The biaxial strain in the (111) plane at which ReTeS (F-43m) reaches a chosen density

This section determines the biaxial strain in the (111) plane for which ReTeS (F-43m) attains a density of 8.652 g/cm³, to within 0.020 g/cm³, using PET-OMat-S calculations in UPET. For this question, the available settings are 0, +1, +2 and +3 %. Runs at any setting in between cannot be made.

As a starting point, a run at 0 % yields 8.798 g/cm³. Stretching a crystal usually lowers its density, as is known from physics. With the current value too high, this fixes the side on which the next setting lies, and +1 % was therefore run. Its result was 8.666 g/cm³. With this result the target of 8.652 g/cm³ is met within the tolerance, and the search ends.